## Selection from crystals that contain niobium by volume per atom

Using VASP 6.6.1 with PBEsol, the volume per atom was computed candidate by candidate to find which of 9 crystals that contain niobium comes to 17.22 Å³ within 0.20 Å³. Already available for all candidates is the mean atomic mass, as listed here.

```
candidate           mean atomic mass (u)
K2TaNbO6 (Pm)                       44.8
HfNbAl6 (C2/m)                      54.2
Ca2NbAlO6 (P4/mmm)                  29.6
HfNb (C2/m)                        135.7
Nb2SiS (Imm2)                       61.5
ZrHf3NbC3N2 (Imm2)                  78.4
Nb4W3 (R3m)                        131.9
Ta4Nb2CN2 (P1)                     105.5
Ba2NbO4 (I4/mmm)                    61.7
```

Since, for crystals that contain niobium, a higher mean atomic mass has mostly been found together with a larger volume per atom, this trend served as a guide for the choice.

1. The search opens with Nb2SiS, whose volume per atom comes out at 15.78 Å³.
2. Below target. Next is ZrHf3NbC3N2, chosen for its higher mean atomic mass (78.4 u), with the result 11.74 Å³.
3. Against the expectation from the mean atomic mass, ZrHf3NbC3N2 moves the result away from the target, showing that other factors matter as well. Since the value falls short, a candidate with a higher mean atomic mass comes next. That is HfNb (135.7 u), which gives 19.28 Å³.
4. Next, Nb4W3 is chosen, since its mean atomic mass of 131.9 u lies nearest to 120.0 u, where a straight line through the last two results meets the target. It gives 17.13 Å³.

This crystal is therefore the one sought, and the search ends here.